Search over 9 crystals of two elements. Target density of states near the Fermi level: 0.240 states/eV per atom within 0.040 states/eV per atom. Each candidate is a separate TPSS calculation in Quantum ESPRESSO 7.5. Structures come from an earlier relaxation with r2SCAN.

The table lists the mean atomic mass of all candidates, known beforehand.

```
candidate	mean atomic mass (u)
TaW3 (Cu3Au type)	183.1
WP (rock salt)	107.4
TaRu2 (P6_422)	127.7
ZrAg (P4/nmm)	99.5
Mo2Si (P-62m)	73.3
HfC (rock salt)	95.3
WMo (R-3m)	139.9
BP (NiAs type)	20.9
WMo (Cmm2)	139.9
```

For crystals of two elements, earlier results link mean atomic mass and density of states near the Fermi level. A higher mean atomic mass mostly means a higher density of states near the Fermi level. The next candidate is chosen on that basis.

1. First: WP. Result: 1.023 states/eV per atom.
2. Too high. So the next pick has a lower mean atomic mass. BP, with 20.9 u, gives 0.264 states/eV per atom.

This crystal fits. The search is complete after two runs.